Screening crystals of two elements for a desired Young's modulus

This search covers 11 crystals of two elements. The target is a Young's modulus of 191.20 GPa, within 9.00 GPa, calculated with PBEsol in VASP for one candidate at a time.

For each candidate, previous calculations provide the mean nearest-neighbour distance, as shown below.

\begin{tabular}{lr}
\hline
candidate & mean nearest-neighbour distance (Å) \\
\hline
AuPt7 (Fm-3m) & 2.782 \\
Na3Sb (I4/mmm) & 3.220 \\
ZrSi (Pnma) & 2.589 \\
AuCl (I4\_1/amd) & 2.288 \\
RbBr (rock salt) & 3.424 \\
CdS (wurtzite) & 2.525 \\
WO3 (Cmcm) & 1.821 \\
BeNi (CsCl type) & 2.238 \\
Ga4C3 (R-3m) & 2.005 \\
SiGe (rock salt) & 2.589 \\
TiNi2 (cubic Laves) & 2.474 \\
\hline
\end{tabular}

Previous calculations on crystals of two elements show a tendency for the Young's modulus to be lower when the mean nearest-neighbour distance is larger, and this informs the selection.

1. Starting with TiNi2, the result is 251.14 GPa.
2. The value lies above the target. The next candidate has a larger mean nearest-neighbour distance: AuPt7, at 2.782 Å, which gives 182.51 GPa.

This lies within the tolerance of the target, and the crystal is the one looked for. The search ends after two runs.